# The lattice parameter a of YH2F (P4/mmm) as a function of pressure

For YH2F (P4/mmm), we seek the pressure that brings the lattice parameter a to 4.2506 Å, allowing a deviation of 0.0090 Å. The values come from UPET 0.3.1 calculations with PET-MAD-S 1.6. Calculations are available at 0, 1.5, 3 and 6 GPa and at no other settings.

At 3 GPa, the starting point, the result is 4.1490 Å.

With the current result too low, the next step follows from the fact that pressure usually shortens the lattice parameters. That step is 1.5 GPa, and its value is 4.1972 Å.

The linear estimate from the last two runs is about -0.2 GPa, and the nearest available setting, 0 GPa, yields 4.2511 Å.

With this result inside the tolerance, the search stops here, having taken three runs.